# The pressure at which HgPbSe2 (R-3m) reaches a target lattice parameter a

We look for the pressure that brings the lattice parameter a of HgPbSe2 (R-3m) to 4.1851 Å within 0.0100 Å, calculating with PBE in CP2K 2026.2. Within this protocol, a run can be made at each of 0, 1.5, 3 and 6 GPa, and at no setting outside this list.

At 0 GPa, the starting point, the calculation gives 4.2785 Å.

The value so far is too high. Since pressure usually shortens the lattice parameters, the next run moves to 3 GPa, which gives 4.2096 Å.

The direction was right and the step too short, so 6 GPa is tried next and yields 4.1559 Å.

The target of 4.1851 Å is bracketed by the neighbouring settings 3 GPa and 6 GPa, but it is reached by neither of them within the tolerance. The smaller deviation belongs to 3 GPa, with 4.2096 Å. Drawing a straight line between the two results, the target would lie at about 4.4 GPa.